Suppose we need a crystal with a shear modulus of 101.0 GPa, within 6.0 GPa, from a set of 11 crystals of space group I4/mmm. Calculations with MACE-MPA-0 in MACE 0.3.16 are done for one candidate after another. The table below lists the volume per atom of each candidate, taken from earlier calculations.

```
candidate,volume per atom (Å³)
FeNi4Pt3,13.087
Zr2WC3,12.075
FeCo2Pd2,13.210
Ba4ZnCu2HgO8,18.488
Ba2PdPbO4,18.185
Al3Fe2,12.193
TaMn4Al8,14.037
Ba4TaNbAl2O12,13.403
Ta2NbCo2Cu,14.464
MoSi2,13.572
NbP2,14.291
```

For crystals of space group I4/mmm, a larger volume per atom mostly goes with a lower shear modulus, as earlier results show. We use this to choose among the candidates.

The search opens with Ta2NbCo2Cu, whose shear modulus is 50.5 GPa. The value lies below the target, so the next candidate should have a smaller volume per atom. We choose Zr2WC3 (12.075 Å³) and obtain 200.3 GPa. A straight line through the last two results puts the target at a volume per atom of about 13.659 Å³. Of the remaining candidates, MoSi2 comes nearest with 13.572 Å³, and it gives 174.5 GPa. This is too high, so we turn to a crystal with a larger volume per atom: NbP2, with 14.291 Å³. It gives 100.1 GPa. This crystal is the one we were looking for, found after four runs.